Goal: among 10 films with (100) faces, one with an ionisation energy of 6.21 eV, within 0.20 eV. I run HSE06@PBE in GPAW on the candidates one after the other. The crystal structures had been relaxed with LDA before these calculations. Listing the band gap of each candidate, taken from calculations done before:

```
candidate	crystal structure	film	band gap (eV)
ZnHgF4(100)	–	10 Å, F at the surface	3.44
SiGeN2O(100)	P2_1	14.3 Å	4.71
RbGaF4(100)	I-4m2	11.1 Å	7.37
GaIn2P3(100)	Imm2	4.0 Å	2.43
AlGa3O6(100)	–	12 Å, Al at the surface	4.56
MgZnF4(100)	Cmmm	6.5 Å	7.08
Zn3SeS2(100)	Imm2	3.8 Å	3.90
Ga2InAs3(100)	Imm2	8.1 Å	1.63
LiAgS(100)	Cmcm	4.5 Å	3.40
ZrO2(100)	Pca2_1	5.2 Å	5.67
```

From what I have seen before for films with (100) faces, the band gap and the ionisation energy tend to rise together. I pick candidates on that basis.

1. First run: Ga2InAs3(100), with an ionisation energy of 5.26 eV.
2. The result is below the target, so I picked GaIn2P3(100), with a larger band gap of 2.43 eV. Result: 5.84 eV.
3. The last two results point, along a straight line, to a band gap near 2.94 eV. I ran LiAgS(100), whose band gap is 3.40 eV, and got 6.28 eV.

Close enough to 6.21 eV. This is the one.